Goal for HfSn3SeS7 (P3m1): find the pressure at which its band gap reaches 1.171 eV, within 0.020 eV. We calculate this with HSE06@PBE in GPAW. All geometries had been relaxed with PBE+D3(BJ) before this step. The available settings are limited to 0, 1.5, 3, 4.5 and 6 GPa, and the answer must be sought among these.

Run 1 at 3 GPa gives 1.277 eV.
Too high so far. To see which direction helps, a second run at 0 GPa: 1.397 eV.
Going by a linear estimate, about 5.6 GPa. The nearest setting is 6 GPa, giving 1.101 eV.
Drawing a straight line through the last two points puts the target near 4.6 GPa. So next is 4.5 GPa: 1.211 eV.
No setting hits the target. 4.5 GPa and 6 GPa are neighbours and their results bracket 1.171 eV, yet both miss the tolerance. Best of the two is 4.5 GPa with 1.211 eV. Interpolating linearly, the target would be reached at about 5.0 GPa.